The task is to find, among 8 crystals of three elements, a crystal whose band gap is 1.73 eV, allowing a deviation of 0.10 eV. We calculate the candidates one after another with PBE in ABINIT.

The following table gives the mean nearest-neighbour distance for every candidate. These values were obtained in earlier calculations.

| candidate | structure | mean nearest-neighbour distance (Å) |
|---|---|---|
| Li6AsP | P-6m2 | 2.5005 |
| HfTiO4 | P-4m2 | 1.9804 |
| NbCu3S4 | P-43m | 2.3409 |
| CdPbS2 | P3m1 | 2.6413 |
| Al3InP4 | Cm | 2.4032 |
| LiGaO2 | Pna2_1 | 1.8987 |
| TiGa2Ag | Heusler | 2.7933 |
| SrHfO3 | Imma | 2.1764 |

To choose among the candidates, we can draw on earlier results for crystals of three elements. In these, crystals with a larger mean nearest-neighbour distance mostly have a smaller band gap. We begin with TiGa2Ag. Its band gap comes out as 0.00 eV. The result lies below the target. We therefore turn to Al3InP4, which has a smaller mean nearest-neighbour distance of 2.4032 Å, and obtain 1.68 eV. Since the value lies within the tolerance, this is the crystal we set out to find. In total the search required two runs.